Target: a minimum direct gap of 1.13 eV ± 0.02 eV for GaInO3 (R3c). Runs with PBEsol in GPAW vary the biaxial strain in the (11-20) plane until the target is met. These calculations use structures relaxed earlier with PBE. Runs are possible only at -3, -1.5, 0, +1.5 and +3 %.

The first try uses 0 % and yields 1.43 eV. The value is too high. To learn which way it moves, we run at +3 % as well and obtain 1.13 eV. The value falls within the tolerance. No further run is needed.